For CoNi6PtSi8 (Pm), we look for the pressure that brings the volume per atom to 12.147 Å³, allowing a deviation of 0.030 Å³, and we do so by running PET-OMat-S calculations in UPET 0.3.1. The calculations, however, can be carried out only at 0, 2.5, 5 and 10 GPa, so any answer has to come from among these settings.

The first run, at 2.5 GPa, gives 12.319 Å³.

To correct a value that is too high, we use the fact that pressure lowers the volume per atom. It points to 5 GPa as the next setting, for which we find 12.155 Å³.

The result therefore lies close enough to the target of 12.147 Å³, and we stop after two runs.